Selecting from crystals of two elements by band gap

We have 9 crystals of two elements and want one with a band gap of 6.025 eV, give or take 0.200 eV. The band gap is obtained from HSE03 calculations in the unnamed code, for one candidate after another. The geometries used here come from an earlier relaxation with LDA.

As a guide, the following table lists the mean atomic mass of each candidate, which is known beforehand.

```
candidate,mean atomic mass (u)
SnTe2 (Fd-3m),124.6
PtTe2 (Fd-3m),150.1
Sc2O3 (R-3c),27.6
Ti2O3 (R-3c),28.7
Ga2O3 (R-3c),37.5
SiGe (wurtzite),50.4
SiC (wurtzite),20.0
Si3Sn (P-4m2),50.7
In2O3 (R-3c),55.5
```

The choice is guided by what earlier results show for crystals of two elements, namely that a higher mean atomic mass mostly comes with a smaller band gap. We start with PtTe2, whose band gap comes out as 0.000 eV. The value is below the target, so we turn to a crystal with a lower mean atomic mass. For Sc2O3, at 27.6 u, the result is 5.886 eV. This is the crystal we were looking for, and the search ends here.